Which of 9 crystals that contain nitrogen has an effective electron mass of 0.60 mₑ, within 0.04 mₑ? We calculate the effective electron mass with PBEsol in Quantum ESPRESSO, one candidate at a time.

Earlier calculations provide the following values of the band gap for the candidates.

| candidate | band gap (eV) |
|---|---|
| YGaInN3 (Imm2) | 0.704 |
| B3P2N (Imm2) | 0.567 |
| Li2ZrN2 (P-3m1) | 1.697 |
| Li4NCl (R-3m) | 1.716 |
| LaCN2Cl (P2_1/m) | 3.339 |
| Zr3N2O3 (Cmc2_1) | 2.781 |
| Ta3N5 (Cmcm) | 1.140 |
| Y2AlGa3N6 (Cm) | 1.653 |
| Y2In3N5 (I4/mmm) | 0.488 |

Among crystals that contain nitrogen, a larger band gap mostly goes with a larger effective electron mass, as earlier results show. The search uses this to choose its candidates.

For Zr3N2O3, the first candidate, the calculated effective electron mass is 1.17 mₑ. Since the value is too high, we choose Y2AlGa3N6, with a smaller band gap of 1.653 eV. The calculation gives 0.29 mₑ. The last two points, on a straight line, place the target near a band gap of 2.050 eV. We choose Li4NCl, whose band gap of 1.716 eV comes closest, and obtain 0.42 mₑ. The search ends here without a match. The results so far, together with the rule that guides the search, place the wanted crystal at a band gap between 1.716 eV and 2.781 eV, but none of the untried candidates falls in that range. The closest result is that of Li4NCl, at 0.42 mₑ.